Our target is an elastic constant C11 of 136.7 GPa for AlInP2 (P3m1), with a tolerance of 0.9 GPa. The quantity to vary is the biaxial strain in the (0001) plane. Calculations are done with PBEsol in Quantum ESPRESSO 7.5. The allowed settings are -1.6, -0.8, 0, +0.8 and +1.6 %, and no others.

A first calculation at -0.8 % yields 132.8 GPa. We are below the target. To find the direction, we make a second run at 0 %. It yields 128.5 GPa.

A linear estimate from the last two runs gives about -1.53 %. The nearest setting we can use is -1.6 %. There the value is 137.3 GPa. That is close enough to 136.7 GPa. No further run is needed.